### Tuning the electron affinity of PtS2 (CdI2 type) through the number of layers

To find the number of layers at which PtS2 (CdI2 type) attains an electron affinity of 4.58 eV, within 0.02 eV, we performed a series of PBE+D3(BJ) calculations with GPAW. Since runs are possible only at 1, 2, 3 and 4 layers, the answer is restricted to these values.

The search started from 4 layers, which gives a value of 4.93 eV. With the first run at the edge of the range giving too high a value, the search could continue in one direction only, and the run at 2 layers then gave 4.78 eV. Because the value moved towards the target but fell short, we went on to 1 layer, where the calculation yields 4.58 eV. This is close enough to the target of 4.58 eV to fall within the tolerance, which ended the search.